Which of the 13 crystals of three elements has a minimum direct gap within 0.08 eV of 3.04 eV? I calculated the candidates in turn with PBEsol, using FLEUR MaX-R8.1. Structural relaxation was carried out separately, with r2SCAN, prior to these calculations.

The mean atomic mass is already known for all candidates:

| candidate | mean atomic mass (u) |
|---|---|
| ScIn2N3 (Immm) | 52.8 |
| VFeBi (half-Heusler) | 105.3 |
| ScGaO3 (P6_3/mmc) | 32.5 |
| ScNbO4 (P-4m2) | 33.6 |
| ZrPdGe (half-Heusler) | 90.1 |
| CsAu3Se2 (P-3m1) | 147.0 |
| Al2InSb3 (Imm2) | 89.0 |
| MgZnS2 (I-42d) | 38.5 |
| ScGaN2 (R-3m) | 35.7 |
| Rb2SnBr6 (Fm-3m) | 85.5 |
| Ga3AlAs4 (P3m1) | 67.0 |
| RbCdBr3 (cubic perovskite) | 87.5 |
| YTaO4 (Cmmm) | 55.6 |

For crystals of three elements, previous results indicate that the mean atomic mass and the minimum direct gap tend to move in opposite directions: where the mean atomic mass is higher, the minimum direct gap is mostly smaller. This informs the order of candidates. Starting with VFeBi, the result is 0.98 eV. Since the result is below the target, I chose a crystal with a lower mean atomic mass, namely ScGaO3 (32.5 u), which gave 3.03 eV. This crystal is accordingly the one that was being looked for, and no further candidates need to be examined.